Finding the biaxial strain in the (001) plane that gives PtRu (P4/mmm) the wanted strain normal to the plane

The question here is what biaxial strain in the (001) plane brings the strain normal to the plane of PtRu (P4/mmm) to 1.7 %, to within 0.2 %. Calculations with PET-OMAD-S in UPET answer it. Calculations were possible at -1.6, -0.8, +0.8 and +1.6 %, and at no other settings.

Starting at +1.6 % gives -1.5 %.
A crystal that is stretched in a plane usually gets thinner across it. Given that the value is too low, +0.8 % is the sensible next setting, and it gives -0.8 %.
A linear estimate gives about -2.06 %. The closest available setting is -1.6 %, with 1.6 %.
That meets the target of 1.7 % within the tolerance. The search is finished.

Here are all the runs described above, in the order they were made.

| strain (%) | normal strain (%) |
|---|---|
| 1.6 | -1.5 |
| 0.8 | -0.8 |
| -1.6 | 1.6 |